We want to find the biaxial strain in the (0001) plane at which SiC (P6_3mc) has a volume per atom of 10.50 Å³, to within 0.01 Å³. The calculations use PBE in VASP 6.6.1. Keep in mind that the runs are limited to 0, +0.5, +1 and +1.5 %.

Starting at +1.5 %, we obtain 10.78 Å³.

So far the result is too high. We know that stretching a crystal usually gives it more volume. That points us to +0.5 %, and this run gives 10.59 Å³.

The last two runs, joined by a straight line, point to roughly +0.03 %. We take 0 %, the nearest option, which gives 10.50 Å³.

That is within the tolerance, so the search ends here after three runs.